The Grüneisen parameter of GaSb (zinc blende) as a function of pressure

For GaSb (zinc blende), we seek the pressure that brings the Grüneisen parameter to 0.59, allowing a deviation of 0.01. The values come from VASP calculations with PBEsol. Calculations are available at 0, 1, 2, 3 and 4 GPa and at no other settings.

At 0 GPa, the starting point, the result is 0.72. Too high a value from the first run, made at the end of the available range, leaves only one direction open. The next run therefore uses 1 GPa and gives 0.65. Fitting a straight line to the last two runs gives an estimate of about 1.9 GPa for the target. With 2 GPa as the nearest available setting, the result is 0.59. That is close enough to the target of 0.59, so no further run is needed.